For GaN (wurtzite), the aim was to find the biaxial strain in the (11-20) plane at which the minimum direct gap reaches 2.40 eV, to within 0.02 eV. The calculations were made with r2SCAN in VASP. The calculations used crystal structures that had previously been relaxed with PBEsol. Please keep in mind that the runs are restricted to -1.6, -0.8, 0, +0.8 and +1.6 %.

A first run at 0 % gave a value of 2.34 eV. This value is too low. As one run does not show which way to go, I tried +0.8 % next, which gave 2.20 eV. Since the last step led away from the target, I went to the other side, to -1.6 %, obtaining 2.45 eV. A linear estimate from the last two runs places the target at about -1.12 %. I ran the nearest available setting, -0.8 %, and obtained 2.40 eV. With this result the target is met within the tolerance, after four runs.